**Finding the biaxial strain in the (001) plane at which GeO2 (P4_2/mnm) has the wanted band gap**

Using HSE06@PBE in GPAW, we search for the biaxial strain in the (001) plane that brings the band gap of GeO2 (P4_2/mnm) to 3.263 eV, accepting any result within 0.020 eV. The crystal structures were relaxed beforehand with PBEsol, a different method from the one used for these values. Only the settings -1.6, -0.8, 0, +0.8 and +1.6 % are available for runs.

A first run at 0 % yields 3.401 eV. The value is above the target. With only one point we cannot yet see the direction, so the next run was at +0.8 %, giving 3.319 eV.

From a linear estimate through the last two points, the target lies near +1.35 %. We ran the closest available setting, +1.6 %, and obtained 3.252 eV. This lies close enough to the target value of 3.263 eV, so no further runs are needed.

The table below lists all runs described above, in the order in which they were made.

```
strain (%)  band gap (eV)
0                   3.401
0.8                 3.319
1.6                 3.252
```